**Selecting by Young's modulus among crystals with the cubic perovskite structure**

The task is to identify, from 11 crystals with the cubic perovskite structure, a crystal whose Young's modulus equals 53.2 GPa within 8.0 GPa. I proceed candidate by candidate, calculating the Young's modulus with PBE in VASP. For each candidate I already have the formation energy from previous calculations, which the following table lists.

| candidate | formation energy (eV/atom) |
|---|---|
| SrTaO3 | -2.87 |
| YFeO3 | -2.20 |
| LaTlO3 | -1.54 |
| CsCaCl3 | -2.31 |
| CaHfO3 | -3.26 |
| MgTiO3 | -2.52 |
| PbTiO3 | -2.30 |
| TlPbI3 | -0.64 |
| CsTlF3 | -2.19 |
| CsCuCl3 | -1.11 |
| NaMnF3 | -2.44 |

Among crystals with the cubic perovskite structure, a higher formation energy has mostly gone together with a lower Young's modulus in earlier results, and I let this guide my choice.

The first candidate is YFeO3, with a Young's modulus of 179.4 GPa. Since the value exceeds the target, the next candidate should have a higher formation energy. I chose CsCuCl3 (-1.11 eV/atom) and obtained 45.9 GPa. The calculation for CsCuCl3 gives 45.9 GPa, which satisfies the target. I needed two runs in all.